# Volume per atom search among crystals of four elements

Task: find which of 13 crystals of four elements has a volume per atom of 12.1 Å³, within 0.8 Å³. Volume per atom calculated one candidate at a time with PET-OMat-S in UPET. Table of candidates with mean atomic mass, known in advance:

```
candidate     structure  mean atomic mass (u)
KScSn2O6           Amm2                  41.7
NbV4MoC6          P-6m2                  38.7
Hg4TeSeS2            P1                 134.1
YSc3In2N6          C2/m                  44.8
LiTiFePt          F-43m                  76.4
Al2In2Sb3As        Pmm2                  90.5
InCuAg4Sn2           Pm                 105.9
ZnGeSbP      I2_12_12_1                  72.7
CeNi2B2C         I4/mmm                  48.5
NaHfCuSe3          Pnma                  83.7
Sr2PdTeO6          I4/m                  50.5
BeBi3PS4          P-43m                  88.4
GaSb2AsP2          Imm2                  75.0
```

For crystals of four elements, earlier results give a trend: where the mean atomic mass is higher, the volume per atom is mostly larger. The choice of candidates follows this.

Start with Hg4TeSeS2: 30.3 Å³. Too high, so the search moves to a lower mean atomic mass. ZnGeSbP, with 72.7 u, gives 24.8 Å³. Above target. The next candidate, NbV4MoC6, has a lower mean atomic mass of 38.7 u and returns 9.8 Å³. Estimate by straight line: mean atomic mass ≈ 43.9 u. Next YSc3In2N6 (44.8 u): 12.6 Å³. This is the crystal sought. Search closed.